At which pressure does the volume per atom of Al2CoNi (P2_1) reach 11.52 Å³, within 0.03 Å³? Calculations with r2SCAN in the unnamed code answer this. The accessible settings are limited to 0, 3, 6 and 9 GPa.

Starting at 0 GPa gives 11.89 Å³. So far the value is too high, and pressure lowers the volume per atom. This points to 3 GPa, which gives 11.70 Å³. A straight line through the last two runs reaches the target at about 5.8 GPa. The nearest available setting, 6 GPa, gives 11.52 Å³. This meets the target within the tolerance, and no further runs are needed.

The runs are given below in the sequence in which they were performed.

```
pressure (GPa),volume per atom (Å³)
0,11.89
3,11.70
6,11.52
```